The biaxial strain in the (0001) plane at which the minimum direct gap of In4SeS3 (P-3m1) reaches 0.48 eV, within 0.03 eV, is determined from PBE+D3(BJ) calculations performed with VASP 6.6.1. The accessible settings were limited to -1, 0, +1 and +2 %, and no intermediate values were considered.

At −1 %, a value of 0.85 eV is obtained.
The value from the first run at an extreme setting was found to be too high, which left settings on one side only. +1 % was taken next and gave 0.50 eV.
With this value, the target of 0.48 eV is reached within the tolerance after two runs, and the search was stopped.